The task is to find, among 12 crystals of space group C2/c that contain nitrogen, a crystal whose density is 6.5 g/cm³ within 0.1 g/cm³. The calculations use PET-OMat-S in UPET. They are done one candidate at a time.

We already know the mean atomic mass of every candidate. It is listed below:

```
candidate,mean atomic mass (u)
ScGaInN3,45.3
BaN2,55.1
Mg3In2N4,39.8
Y2InN3,55.8
Sc3GaN4,32.6
Mg3Ga2N4,29.8
VWN2,65.7
Sc3InN4,38.2
Mg3Al2N4,20.3
ScAlInN3,38.1
YIn2N3,60.1
YAl2N3,30.8
```

The trend holds within crystals of space group C2/c that contain nitrogen. Earlier results link a higher mean atomic mass to a higher density in most cases. So the mean atomic mass guides the choice. The first candidate is ScAlInN3. Its density comes out as 5.7 g/cm³. We are below the target. We pick a crystal with a higher mean atomic mass. That is ScGaInN3, with 45.3 u, and it gives 6.5 g/cm³. This is the crystal we wanted. No further candidates are needed.